Calculations with r2SCAN, carried out in VASP, are used to find the strain along [100] under uniaxial stress at which BaHfGe2Cl (Cc) has a density of 6.286 g/cm³, to within 0.009 g/cm³. At settings other than -2.4, -1.2, 0, +1.2 and +2.4 %, no runs could be done.

The search begins at 0 %, where the result is 6.215 g/cm³. The current result is too low, and stretching a crystal usually lowers its density. This fixes the side on which the next setting is chosen. At -1.2 % the calculation gives 6.258 g/cm³. A straight line through the last two runs reaches the target at about -2.0 %. The nearest available setting is -2.4 %, which gives 6.301 g/cm³. The search ends without a setting that satisfies the tolerance. The results for -2.4 % and -1.2 %, which are neighbours in the available range, enclose the target of 6.286 g/cm³. The closer one belongs to -2.4 % and equals 6.301 g/cm³. The linear estimate for the target is -2.0 %.